Using VASP 6.6.1 at the HSE06+D3 level, we search for the pressure that brings the reflectance at 589 nm of CS2 (Cmce) to 12.88 % within 0.20 %. Within this study, simulations are restricted to 0, 0.5, 1 and 2 GPa.

The first run, at 0 GPa, gives 11.33 %.

Here the first setting, taken from one end of the range, gave too low a result. Consequently, the search moves to 0.5 GPa, which gives 12.84 %. Agreement with the target of 12.88 % is within the tolerance, which concludes the search after two runs.